We set out to find which volume per atom gives Pb (bcc) a pressure of 3.4 GPa, within 0.3 GPa, by calculating with BLYP in VASP 6.6.1. The calculations can only be run at a fixed set of settings, however: 32.004, 33.395, 34.787, 36.178, 37.57 and 38.961 Å³.

The opening run is made at 36.178 Å³ and returns −1.0 GPa. Because a smaller volume means a higher pressure, a value that is too low points towards 32.004 Å³. Running that setting yields 3.4 GPa. Close enough to the target of 3.4 GPa, that result ends the search.